Using biaxial strain in the (100) plane to adjust the strain normal to the plane of NbAlO4 (P2_12_12)

The goal is a strain normal to the plane of 0.5 % for NbAlO4 (P2_12_12), with a tolerance of 0.1 %. We vary the biaxial strain in the (100) plane and calculate each case with PBEsol in Quantum ESPRESSO 7.5. Runs can only be made at -1, -0.5, +0.5 and +1 %.

We start at +0.5 %. The result is −0.5 %. Here the result is too low. Since a crystal that is stretched in a plane usually gets thinner across it, we can tell where to look rather than guess. The next run uses −1 %, and it yields 1.1 %.

Drawing a straight line through the last two results, we expect the target near −0.44 %. We run at −0.5 %, the closest setting available, and obtain 0.5 %. This meets the target of 0.5 % within the tolerance. The search took three runs.